I go through 8 crystals that contain manganese one by one, calculating the mean nearest-neighbour distance with PBEsol in SIESTA 5.4.2, until one is within 0.010 Å of 2.740 Å. The candidates with their known mean atomic mass:

| candidate | mean atomic mass (u) |
|---|---|
| MnCdTe2 (P-4m2) | 106 |
| MnFe (CsCl type) | 55 |
| MnAuSb (I-4m2) | 125 |
| MnFeNi2 (I-4m2) | 57 |
| MnFeSb2O6 (R3) | 45 |
| Mn2AlInCd2Cu2 (P4mm) | 75 |
| Mn2ZnTe4 (spinel) | 98 |
| MnFeCoPt (P4mm) | 91 |

In earlier results for crystals that contain manganese, mean atomic masses and mean nearest-neighbour distances mostly rise together, a higher mean atomic mass with a larger mean nearest-neighbour distance. That guides which candidate I try. The first crystal I calculate is MnFeSb2O6, with a mean nearest-neighbour distance of 1.993 Å. The result is too low. Next is MnAuSb, with a mean atomic mass of 125 u, which is higher. It gives 2.755 Å. Too high. I switch to a lower mean atomic mass, choosing MnCdTe2 at 106 u: 2.740 Å. This is the crystal sought. Search finished after three runs.